The question addressed was which of 11 crystals of space group Fm-3m would have a Young's modulus of 42 GPa with a tolerance of 10 GPa. Calculations with MACE-MPA-0 in MACE were performed on one candidate at a time.

The table below gives the mean nearest-neighbour distance of every candidate, as known from previous calculations.

| candidate | mean nearest-neighbour distance (Å) |
|---|---|
| Ba2TiSiO6 | 2.074 |
| BaNb2PbO6 | 2.241 |
| Cs2PbCl6 | 2.863 |
| K2TaNbO6 | 2.185 |
| Mg7Ti | 3.142 |
| KLaZr2O6 | 2.259 |
| Li3Ga | 2.764 |
| K3PCl6 | 2.753 |
| K2NbRuO6 | 2.150 |
| BaCaHf2O6 | 2.249 |
| Ca6SiCO2 | 2.532 |

In earlier results for crystals of space group Fm-3m, crystals whose mean nearest-neighbour distance was larger mostly had a lower Young's modulus. Candidates were chosen with this in mind.

The first candidate was KLaZr2O6, whose Young's modulus came out as 216 GPa.

The value lay above the target, so the search moved to a larger mean nearest-neighbour distance. For Li3Ga, with 2.764 Å, the calculation gave 36 GPa.

This crystal matched the target of 42 GPa, and the search ended after two runs.